The question addressed here is which biaxial strain in the (10-10) plane brings the volume per atom of Cu6PtRh (P-6m2) to 12.50 Å³, to within 0.02 Å³, and it is answered by a series of SevenNet-l3i5 calculations with SevenNet. Runs are available at -2, -1, 0, +1 and +2 % and at no other setting.

A first calculation at +2 % gives a value of 12.92 Å³. As the current result is too high and stretching a crystal usually gives it more volume, the search continues on the side this indicates, with +1 %. That run gives 12.80 Å³. Moving on in the same direction, as the last step did not go far enough, we calculate at 0 % and obtain 12.70 Å³. A straight line through the last two runs reaches the target at about -2.0 %. The nearest available setting is -2 %, and there the calculation gives 12.51 Å³. Since this falls inside the tolerance, the search ends, after four runs in total.